This section traces a search for the strain along [010] under uniaxial stress at which the density of InAgBi (Imm2) equals 9.279 g/cm³, within 0.006 g/cm³, based on PET-OMat-S calculations performed in UPET. Calculations are available only at the following settings: -2, -1, 0, +1 and +2 %.

Starting at 0 %, the result is 9.311 g/cm³. The current value is too high, and the physics offers a clear guide here: stretching a crystal usually lowers its density. Following this, the search turns to +2 %, where the value is 9.261 g/cm³. From a linear estimate based on the last two runs, the target should lie near +1.3 %. A run at the nearest available setting, +1 %, gives 9.280 g/cm³. The value falls within the tolerance, and the search stops here, having used three runs.